For CrFeO3 (R-3), which strain along [0001] under uniaxial stress gives a transverse strain of −0.38 %, within 0.07 %? I find out by running MACE-MPA-0 calculations in MACE 0.3.16. For this exercise, runs are possible at -2.4, -1.2, +1.2 and +2.4 % only.

I begin with −2.4 %, which yields 0.65 %. The current result is too high. I use the fact that a crystal that is stretched in one direction usually shrinks across it to choose the side, and run +1.2 %. The result is −0.34 %. This meets the target of −0.38 % within the tolerance, and the search stops.